Which of 10 crystals of four elements has a refractive index at 193 nm of 1.158, within 0.040? I calculate the refractive index at 193 nm with r2SCAN+D3(BJ) in VASP, one candidate at a time.

Earlier calculations give the band gap for each candidate, as listed here.

| candidate | band gap (eV) |
|---|---|
| Mg4ZnHgAs4 (P3m1) | 0.421 |
| Bi3SbTe4Se2 (Pm) | 0.444 |
| SbAs3Te4Se2 (Pm) | 0.302 |
| Si2Sb2Te3S3 (P1) | 0.925 |
| TiSn3Se7S (Pm) | 0.000 |
| ZnCdC2N4 (R-3m) | 2.677 |
| SiSbTe2S (P1) | 0.871 |
| Sc3SbTe4Se2 (Pm) | 0.817 |
| Ga3SbTe4Se2 (Pm) | 0.548 |
| Si2Sb2TeS5 (P1) | 1.088 |

For crystals of four elements, a larger band gap has mostly gone with a higher refractive index at 193 nm in earlier results, and this guides my choice.

I begin the search with SiSbTe2S and obtain 1.521.

Too high. The next candidate should have a smaller band gap, so I pick SbAs3Te4Se2 (0.302 eV), which gives 0.897.

From a linear estimate through the last two results, I expect the target near a band gap of 0.540 eV. The closest remaining candidate is Ga3SbTe4Se2, at 0.548 eV. It yields 1.468.

By a straight line through the two latest results, the target should lie at a band gap near 0.414 eV. The remaining crystal closest to this is Mg4ZnHgAs4 (0.421 eV). Its result is 1.176.

This is the crystal I was looking for, so the search ends after four runs.